**Density of SiC (zinc blende) as a function of strain along [111] under uniaxial stress**

At which strain along [111] under uniaxial stress does the density of SiC (zinc blende) reach 3.182 g/cm³, within 0.008 g/cm³? Calculations with PBEsol in GPAW 26.7.0 are used to find out. For this, the options are -3, -1.5, 0, +1.5 and +3 %, with nothing outside that list.

We start at 0 %, which gives 3.204 g/cm³.

The current value is too high. It is known that stretching a crystal usually lowers its density, so +3 % is the sensible next setting. It gives 3.127 g/cm³.

Drawing a straight line through the last two results puts the target near +0.9 %. We run the nearest available setting, +1.5 %, and get 3.165 g/cm³.

None of the available settings works. Results for 0 % and +1.5 % lie on either side of 3.182 g/cm³, and there is no setting in between. Of the two, +1.5 % is closer at 3.165 g/cm³, and a straight-line estimate reaches 3.182 g/cm³ at about +0.8 %.